The minimum optical phonon frequency of CaMg2As2 (P-3m1) as a function of pressure

At what pressure would the minimum optical phonon frequency of CaMg2As2 (P-3m1) reach 113.39 cm⁻¹, within 0.40 cm⁻¹? Calculations with PBEsol in VASP were used to find out. Only a fixed set of settings was available for the simulations: 0, 1, 2, 3 and 4 GPa.

A first calculation at 2 GPa yielded 115.44 cm⁻¹.

That was too high, and a single run could not show which way to go, so a second run followed at 1 GPa. It gave 113.15 cm⁻¹. This result fell within the tolerance, so no further runs were needed. In all, the search took two runs.